Using PET-OMAD-S in UPET, we determine the biaxial strain in the (0001) plane at which SiGe2Sn (R3m) attains a volume per atom of 24.75 Å³, to within 0.05 Å³. We compute this quantity only at 0, +1, +2 and +3 %.

At +3 %, the calculation yields 25.79 Å³. Because stretching a crystal usually gives it more volume and the present value is too high, we choose +1 % as the next setting. It gives 25.05 Å³. A straight line through the last two runs reaches the target at about +0.2 %. The nearest available setting, 0 %, gives 24.72 Å³. The result meets the tolerance, and no further runs are needed.